## Which of the arsenic-doped crystals meets the change in volume per atom requirement

We search 13 arsenic-doped crystals for a change in volume per atom of -0.6 % within 0.1 %, running PBEsol in Quantum ESPRESSO on one candidate after another. Earlier calculations give the distance to the site's neighbours of each candidate, as listed below.

| candidate | crystal structure | defect | mean distance to neighbours (Å) |
|---|---|---|---|
| HgS | zinc blende | As-doped, cell of 32 atoms | 2.539 |
| TiP2O7 | Pa-3 | As-doped, cell of 40 atoms | 1.701 |
| NiSi2 | fluorite | As-doped, cell of 24 atoms | 2.405 |
| Cd2SeS | P3m1 | As-doped, cell of 36 atoms | 2.576 |
| Li2MgSi | P-43m | As-doped, cell of 32 atoms | 2.980 |
| Sn | diamond | As-doped, cell of 32 atoms | 2.736 |
| LaSn3 | Cu3Au type | As-doped, cell of 32 atoms | 3.304 |
| Cd3SeS2 | P3m1 | As-doped, cell of 36 atoms | 2.578 |
| Zn5CdS6 | P3m1 | As-doped, cell of 36 atoms | 2.431 |
| NbPO5 | P4/nmm | As-doped, cell of 28 atoms | 1.693 |
| AlRu | CsCl type | As-doped, cell of 32 atoms | 2.529 |
| ZrSiC2 | R3m | As-doped, cell of 28 atoms | 2.460 |
| Cd4TeS3 | P-43m | As-doped, cell of 32 atoms | 2.588 |

Among arsenic-doped crystals, those with a larger distance to the site's neighbours mostly have a smaller change in volume per atom, according to earlier results. We use this to choose the next candidate. First, As-doped Cd3SeS2 yields -0.1 %. Above target. Next comes As-doped Sn, with a larger distance to the site's neighbours (2.736 Å), and the result is -0.6 %. This crystal fits the target of -0.6 %, and the search stops here.